**Matching a prescribed band gap within a set of crystals of space group R3m**

Among 9 crystals of space group R3m, we search for one with a band gap of 2.3 eV within 0.1 eV. Candidates are computed one by one using PBE in CP2K 2026.2.

Previously calculated values of the formation energy for all candidates are collected in the table that follows.

| candidate | formation energy (eV/atom) |
|---|---|
| Si5Ge3 | 0.019 |
| HfZnP2 | −0.469 |
| Si4GeSn3 | 0.192 |
| NaBiSeS | −0.752 |
| MgSnAs2 | −0.230 |
| ScAl2InN4 | −0.889 |
| CaZrPd2Sn2 | −0.619 |
| Sc4GaN5 | −1.428 |
| Si3Pb2C5 | 0.735 |

Earlier results for crystals of space group R3m indicate that those with a higher formation energy mostly have a smaller band gap, which is used to guide the search.

We begin with MgSnAs2, obtaining 0.0 eV.

Next is Sc4GaN5, whose formation energy of −1.428 eV/atom is lower. Its result is 2.4 eV.

Since this agrees with the target of 2.3 eV, the search ends with this crystal.